The search determines the shear strain between [1-100] and [11-20] at which the mean nearest-neighbour distance of Ba3SrNb2O9 (P-3m1) reaches 2.160 Å to within 0.001 Å, using PET-MAD-S 1.6 calculations in UPET 0.3.1. The runs are restricted to 0, +2.25, +4.5 and +6.75 %.

The first run, at 0 %, gives 2.175 Å. Since the result at the extreme setting was already too high, the search continues on the one remaining side with +4.5 %, which gives 2.163 Å. A further step, to +6.75 %, yields 2.160 Å. This meets the target within the tolerance and concludes the search.